## AgI (zinc blende): biaxial strain in the (001) plane required for a given density

Task: find the biaxial strain in the (001) plane that brings the density of AgI (zinc blende) to 5.39 g/cm³ (tolerance 0.01 g/cm³). Method: PBE, program: the unnamed code. The set of settings for which results can be obtained is limited to -3, -1.5, 0, +1.5 and +3 %.

At 0 %, the first run yields 5.36 g/cm³.

The current result is too low. It is known that stretching a crystal usually lowers its density. The search therefore moves to -1.5 %, which yields 5.39 g/cm³. The tolerance is met, so no further run is needed.